This section asks which pressure gives AlIr (CsCl type) a change in volume per atom of -4.35 %, within 0.20 %. Each run is an r2SCAN calculation in GPAW. We can run calculations at 4, 8, 12 and 16 GPa, and at no other settings.

Our first run is at 16 GPa and gives -5.50 %. Next came 12 GPa, which gave -4.27 %. It was chosen because the first run, made at the outermost setting, had produced a value that was too low, leaving only the settings on one side. This is close enough to the target of -4.35 %, within the tolerance, and the search ends after two runs.